This search looks for the strain along [111] under uniaxial stress at which the uniaxial stress of MgO (rock salt) comes to -9.850 GPa, within 1.000 GPa. Each run uses PBEsol+D3(BJ) in SIESTA 5.4.2. Only the values -3, -1.5, +1.5 and +3 % can be sampled in the calculations.

The first run, at +1.5 %, gives 5.084 GPa. The value so far is too high. We know that more stretching needs more tensile stress. The next run therefore used -1.5 %. It gave -5.072 GPa.

From a straight line through the last two points, the target lies at about -2.9 %. The run at -3 % gives -10.152 GPa. This value is close enough to the target. The search is complete after three runs.